**Which of the point defects in crystals that contain arsenic has the wanted change in volume per atom**

Here are 15 point defects in crystals that contain arsenic. We want one whose change in volume per atom comes to 0.82 %, within 0.10 %. Candidates are calculated one after another with LDA in GPAW.

The following table shows the distance to the site's neighbours of each candidate. These values come from earlier calculations.

| candidate | crystal structure | defect | mean distance to neighbours (Å) |
|---|---|---|---|
| Ga6AsP5 | P3m1 | 5% Ge | 2.391 |
| AlIn2SbAs2 | Imm2 | 10% Te | 2.806 |
| In2AsP | P-4m2 | 6.25% Pb | 2.669 |
| Ga2AsP | P-4m2 | Ge-doped, cell of 32 atoms | 2.387 |
| Ga5InSb3As3 | P3m1 | S-doped, cell of 36 atoms | 2.454 |
| Ga3In3As5P | Pmm2 | 20% S | 2.525 |
| Al2AsP | P-4m2 | Ge-doped, cell of 32 atoms | 2.421 |
| AlBAs2 | R3m | S-doped, cell of 28 atoms | 1.986 |
| Al5InAs6 | P-3m1 | 20% Pb | 3.089 |
| AlInAsP | R3m | Ge-doped, cell of 28 atoms | 2.474 |
| InAs | Cmc2_1 | 12.5% Te, +1.2% biaxial strain in the (11-20) plane | 2.853 |
| Al2Ga2As3P | Pm | 8.33% Si | 2.389 |
| Zr2As3P | Pm | 25% Hf | 2.766 |
| AlGaIn4As6 | P3m1 | Sn-doped, cell of 36 atoms | 2.614 |
| Al4As3P | Amm2 | Te-doped, cell of 32 atoms | 2.671 |

Past calculations on point defects in crystals that contain arsenic point to a trend. A larger distance to the site's neighbours mostly comes with a larger change in volume per atom. This guides the choice of candidates.

1. The search opens with In2AsP with 6.25% Pb. Its change in volume per atom is 1.49 %.
2. This is above the target. A candidate with a smaller distance to the site's neighbours should help, and Ga3In3As5P with 20% S has one, at 2.525 Å. Its result is 0.48 %.
3. Following a straight line through the last two points leads to a distance to the site's neighbours of about 2.573 Å. Among the remaining crystals, Sn-doped AlGaIn4As6 is closest, at 2.614 Å. It yields 0.81 %.

That result is close enough to the target of 0.82 %. The search ends with this crystal.